### Which of the crystals that contain ruthenium has the wanted longitudinal speed of sound?

The question here is which of 14 crystals that contain ruthenium reaches a longitudinal speed of sound of 5.72 km/s, give or take 0.07 km/s. We calculated the longitudinal speed of sound one candidate at a time, using PET-MAD-S 1.6 in UPET 0.3.1.

To guide the search, the table shows the known mean atomic mass of each candidate.

```
candidate,mean atomic mass (u)
RuAs2 (Pnnm),84
RuSe2 (Pnnm),86
TiAl5Ru6 (Cmmm),66
TaNbRu6 (P4/mmm),110
TiIr4RuW2 (Pmm2),161
AgIrRuMo (P3m1),124
RuP2 (Pnnm),54
Ru4GeSn3 (R3),104
AgRu5WMo (Amm2),112
TiNbRu2 (Heusler),86
RuSi (P2_13),65
RuSb2 (Pnnm),115
Ti3Ru2W (P4/mmm),88
Ir2RuWO8 (Cmm2),66
```

For crystals that contain ruthenium, a higher mean atomic mass usually goes along with a lower longitudinal speed of sound, based on earlier results. This helped us choose the next candidate.

For RuAs2, our first candidate, we get a longitudinal speed of sound of 6.05 km/s. This is higher than we want, so we went to Ru4GeSn3, whose mean atomic mass of 104 u is higher. We get 4.63 km/s. Drawing a straight line through the two latest results, we expect the target near a mean atomic mass of 89 u. The closest remaining candidate is Ti3Ru2W at 88 u, which gives 5.31 km/s. This is lower than we want, so we went to RuSe2, whose mean atomic mass of 86 u is lower. We get 5.75 km/s. So this is the crystal we were looking for.